Determination of the biaxial strain in the (001) plane that sets the minimum direct gap of Ca2ScVO6 (I4/m)

To find the biaxial strain in the (001) plane giving Ca2ScVO6 (I4/m) a minimum direct gap of 1.73 eV (tolerance 0.01 eV), a series of PBE calculations was run in Quantum ESPRESSO. Runs are limited to -2, -1, 0, +1 and +2 %.

At 0 %, the calculated value is 1.59 eV. Too low. With a single point the direction is undetermined, so +1 % is tried next and gives 1.54 eV. The linear estimate is -2.8 %. The next run is therefore at -2 %, and it gives 1.73 eV. This meets the target of 1.73 eV within the tolerance, and the search stops here.